For WMo3Te6Se2 (Pm), we are looking for the biaxial strain in the (001) plane that gives a strain normal to the plane of -0.516 % within 0.050 %. Each run is a rev-vdW-DF2 calculation in VASP 6.6.1. For now, the set of settings we can run is limited to -1, -0.5, +0.5 and +1 %.

At +0.5 %, the starting point, the result is -0.268 %. So far the result is too high. Since a crystal that is stretched in a plane usually gets thinner across it, we moved to +1 % next, and that gave -0.528 %. We are now within the tolerance of the target, so no further runs are needed. In total the search took two runs.